The question here is at which pressure the lattice parameter a of ZnSb (Pbca) reaches 6.181 Å, within 0.010 Å. I answered it with PET-OMat-S calculations in UPET. The calculations can only be done at 0, 2, 4, 6 and 8 GPa.

The first run, at 0 GPa, gives 6.273 Å.

So far the result is too high. Since pressure usually shortens the lattice parameters, the next setting should be 4 GPa. The run with 4 GPa gives 6.119 Å.

A linear estimate from the last two runs puts the target near 2.4 GPa. The closest setting I can use is 2 GPa. The result there is 6.188 Å.

This value is close enough to 6.181 Å. No further runs are needed.

Here are all the runs in the order they were carried out.

```
pressure (GPa)  a (Å)
0               6.273
4               6.119
2               6.188
```